# Finding the biaxial strain in its plane that gives ZrCl (single layer) a chosen mean nearest-neighbour distance

For ZrCl (single layer), we search for the biaxial strain in its plane that gives a mean nearest-neighbour distance of 2.610 Å, within 0.001 Å, using PBEsol as implemented in Quantum ESPRESSO 7.5. We compute this quantity only at -0.8, 0, +0.8 and +1.6 %.

A first calculation at 0 % gives 2.606 Å. With the current value too low, we turn to +1.6 %, because stretching a crystal usually moves its atoms apart. This run yields 2.614 Å. A straight line through the last two runs reaches the target at about +0.80 %. The nearest available setting, +0.8 %, gives 2.610 Å. With this value inside the tolerance around the target of 2.610 Å, the search concludes.